We seek the shear strain between [11-20] and [1-100] at which NiCO3 (R-3c) attains a band gap of 1.37 eV to within 0.01 eV, determining it through PBEsol calculations in VASP. It should be kept in mind that the available settings are limited to 0, +1.5, +3 and +4.5 %.

The opening run is made at +4.5 % and returns 1.33 eV. A value that is too low at the very end of the range leaves only the settings on one side to be tried, and the search accordingly moved to +1.5 %, where the result was 1.42 eV.

Linear estimation from the two most recent results places the target near +3.2 %. The closest setting on offer is +3 %, where the result is 1.37 eV. This value is within the tolerance of the target, so no further runs were needed, and the search was complete after three runs.